At which biaxial strain in the (010) plane does the minimum direct gap of HfSn3O8 (Pmmm) reach 2.849 eV, give or take 0.040 eV? Calculations with HSE06@PBE in GPAW can answer that. The crystal structures were relaxed beforehand with PBEsol, a different method from the one used for these values. Results can be obtained for 0, +1.5, +3 and +4.5 % and nothing in between.

A first calculation at 0 % yields 3.388 eV. The opening run sat at one end of the range of settings, and its value was too high. With only one direction left to explore, we move to +1.5 %, which produces 3.118 eV. The last two runs, joined by a straight line, reach the target at roughly +3.0 %. So the next run is at +3 %, the nearest setting available, giving 2.849 eV. This meets the target of 2.849 eV within the tolerance, so no further runs are needed. In all, the search took three runs.